Screening films with (100) faces that contain molybdenum by surface energy

Using Quantum ESPRESSO 7.5 at the PBE level, we looked for a crystal among 12 films with (100) faces that contain molybdenum whose surface energy is 3.2 J/m², within 0.1 J/m², one calculation at a time. The table gives the mean nearest-neighbour distance of each candidate, taken from earlier calculations.

| candidate | crystal structure | film | mean nearest-neighbour distance (Å) |
|---|---|---|---|
| TiMo5(100) | P2/m | 11.0 Å | 2.61 |
| TiAl4Mo(100) | P2/m | 6.1 Å | 2.69 |
| NbPd2MoSi2(100) | Pmn2_1 | 7.4 Å | 2.45 |
| MnMo(100) | Cmmm | 10.9 Å | 2.55 |
| MoP2(100) | C2/m | 11.2 Å | 2.41 |
| TiCu2Mo(100) | Pmn2_1 | 6.6 Å | 2.51 |
| CoMo2S4(100) | C2/m | 11.3 Å | 2.28 |
| W2Mo(100) | C2/m | 14.3 Å | 2.70 |
| Ti3MoN2(100) | Imm2 | 4.2 Å | 2.04 |
| WMo4(100) | C2/m | 19.4 Å | 2.67 |
| W2MoSi6(100) | C2/m | 5.9 Å | 2.43 |
| Ni4ReMo(100) | C2/m | 15.3 Å | 2.52 |

The choice is guided by earlier results for films with (100) faces that contain molybdenum: in these, a larger mean nearest-neighbour distance usually comes with a higher surface energy. Starting with NbPd2MoSi2(100), we obtain 2.1 J/m². Since the value falls short, we chose W2Mo(100), with a larger mean nearest-neighbour distance of 2.70 Å, and obtained 3.6 J/m². From the last two runs, a linear estimate points to a mean nearest-neighbour distance of about 2.63 Å. TiMo5(100), with 2.61 Å, is closest among the rest and yields 3.2 J/m². So this is the one, and the search is complete after three runs.